Sought is a crystal among 10 crystals that contain phosphorus whose longitudinal speed of sound is 5.18 km/s (within 0.10 km/s). Candidates are calculated one after the other with PBEsol, using the unnamed code.

For reference, volume per atom is listed below for all candidates, taken from calculations made earlier.

```
candidate           volume per atom (Å³)
Al5As2P3 (Imm2)                   21.372
Al3GaIn2P6 (Cm)                   21.915
Al4AsP3 (Cm)                      21.025
Mg2GeSnAsP3 (P1)                  23.998
ZnCdSn2As2P2 (P1)                 24.976
Al5SbAsP3 (R3m)                   22.505
Al4As3P (Pm)                      22.211
In7Sb2As4P (R3m)                  29.568
Cu3AgGe4P4S4 (R3m)                19.111
NaMgP (P4/nmm)                    21.121
```

For crystals that contain phosphorus, earlier results indicate that the longitudinal speed of sound is mostly lower when the volume per atom is larger. This trend was applied when selecting candidates.

First, Cu3AgGe4P4S4 is tried, giving 5.30 km/s. Too high a value is found, so the search moves to a larger volume per atom. For Al4AsP3, with 21.025 Å³, 7.22 km/s is obtained. With Al4AsP3, the result moved away from the target instead of toward it. The volume per atom is evidently not all that counts, and further candidates are tried. With the result above the target, Mg2GeSnAsP3 is calculated next, as its volume per atom of 23.998 Å³ is larger. This yields 5.24 km/s. This crystal is therefore the one that was sought, and the search ends after three runs.